# Control of elastic constant C12 in TiPtGe (half-Heusler) by pressure

The task is to find the pressure at which TiPtGe (half-Heusler) has an elastic constant C12 of 161 GPa, to within 3 GPa. Calculations with PET-OMAD-S, run in UPET, are used for this. For this question, the available settings are 0, 3, 6 and 12 GPa only.

We begin at 0 GPa, which yields 130 GPa.

An extreme setting was used first, and the value it produced is below the target. Because no setting lies further out, the search proceeds inward to 6 GPa, which gives 163 GPa. The run at 6 GPa gives 163 GPa, close enough to 161 GPa. The search ends here after two runs.